**Finding the biaxial strain in the (100) plane that gives Zn5CdS6 (Cm) a chosen mean nearest-neighbour distance**

Suppose we need the mean nearest-neighbour distance of Zn5CdS6 (Cm) to be 2.366 Å, within 0.001 Å. We find the biaxial strain in the (100) plane that achieves this by calculating with Stillinger-Weber in LAMMPS at one setting after another. Runs were not possible at arbitrary settings. We could use 0, +0.8, +1.6 and +2.4 % and no others.

At +1.6 %, the starting point, the calculation yields 2.362 Å. The result so far is too low. Since stretching a crystal usually moves its atoms apart, the next setting should lie on the side that corrects this, so we ran +2.4 %, which gave 2.366 Å. The result at +2.4 %, 2.366 Å, is within the tolerance, so we stop here.